The goal is the biaxial strain in the (0001) plane at which Si3N4 (P31c) has a volume per atom of 10.391 Å³, to within 0.040 Å³. Each run uses PET-OMAD-S+D3(BJ) in UPET 0.3.1. The choice of setting is limited to -3, -1.5, 0, +1.5 and +3 %.

We start at +3 % and get 10.851 Å³. So far the result is too high. We know that stretching a crystal usually gives it more volume. That points to 0 %, which gives 10.396 Å³. That is within the tolerance, so no further run is needed. Total: two runs.